# A target band gap among crystals of space group Cm

Which of 13 crystals of space group Cm has a band gap of 0.89 eV, within 0.10 eV? To find out, we calculate the band gap with RPBE in SIESTA 5.4.2 for one candidate after another. The crystal structures were relaxed beforehand with a different method, PBE. The table below gives the mean atomic mass of every candidate, which is known beforehand.

```
candidate     mean atomic mass (u)
Al2Ga2InSb5                   91.7
LaTa2AlS8                     65.4
Zr2Hf4C3N3                    81.2
Al2Ga2AsP2N                   43.0
Zr2Hf3TiN6                    70.8
MgZn6O7                       37.8
Na3Li2Ag3Se4                  60.2
Al2Ga2As3N                    54.0
SiGeN2O                       28.9
MnHgS2                        79.9
GeSn3C6                       50.1
K2Na3Ag3Se4                   65.6
Sc2TiSiO7                     25.3
```

Among crystals of space group Cm, a higher mean atomic mass has mostly gone with a smaller band gap in earlier results. We use this to pick the next candidate.

The search begins with Al2Ga2InSb5, and the result is 0.35 eV. The value lies below the target. The next candidate, MnHgS2, has a lower mean atomic mass of 79.9 u and yields 0.91 eV. So this is the crystal that was looked for, and no further candidates need to be checked.